Which of 11 crystals of three elements has a maximum zone-centre phonon frequency without LO shift of 560 cm⁻¹, within 20 cm⁻¹? The maximum zone-centre phonon frequency without LO shift is calculated with PET-OMAD-S in UPET 0.3.1, one candidate at a time.

The mean nearest-neighbour distance of each candidate, taken from earlier calculations, is listed below.

| candidate | structure | mean nearest-neighbour distance (Å) |
|---|---|---|
| BaZrO3 | cubic perovskite | 2.26 |
| LiTaO3 | P6_322 | 2.00 |
| Li4AsI | I4/mmm | 2.80 |
| GaAlSb2 | R-3m | 2.84 |
| InTlN2 | Cm | 2.18 |
| Ta4Si3Ge | Cmmm | 2.58 |
| TaSiC2 | P6_3mc | 1.96 |
| CdPb5S6 | C2/m | 2.82 |
| HfW2N3 | P-3m1 | 2.16 |
| SrClF | half-Heusler | 2.79 |
| Ga3P2N | P3m1 | 2.15 |

Previous results show that, for crystals of three elements, the mean nearest-neighbour distances and maximum zone-centre phonon frequencies without LO shift mostly move in opposite directions: a larger mean nearest-neighbour distance goes with a lower maximum zone-centre phonon frequency without LO shift. The choice was made accordingly. Starting with SrClF, a maximum zone-centre phonon frequency without LO shift of 229 cm⁻¹ is obtained. Too low. Next is BaZrO3, whose mean nearest-neighbour distance is smaller (2.26 Å). Result: 484 cm⁻¹. The target corresponds, by a straight line through the two latest results, to a mean nearest-neighbour distance of about 2.10 Å. Ga3P2N is closest at 2.15 Å. It gives 557 cm⁻¹. The crystal sought is therefore this one. No further candidates were examined.